Finding the right pressure for the volume per atom of GaAs (zinc blende)

The aim was a volume per atom of 22.8 Å³ for GaAs (zinc blende), within 0.1 Å³, by adjusting the pressure. All runs were PBE calculations in ABINIT. Bear in mind that the only settings available for runs are 0, 2, 4, 6 and 8 GPa.

A first calculation at 0 GPa came out at 23.7 Å³. So far the value had come out too high. As pressure lowers the volume per atom, the sensible next step was 2 GPa, and that run gave 23.0 Å³. That was the right direction but not far enough. Continuing to 4 GPa gave 22.4 Å³. So the search ends without a match. The target, 22.8 Å³, falls between the results for the neighbouring settings 2 GPa and 4 GPa, and neither is within the tolerance. The closest result is 23.0 Å³, for 2 GPa. On a straight line between the two, the target would be met at about 2.7 GPa.

All the runs are set out below in chronological order.

| pressure (GPa) | volume per atom (Å³) |
|---|---|
| 0 | 23.7 |
| 2 | 23.0 |
| 4 | 22.4 |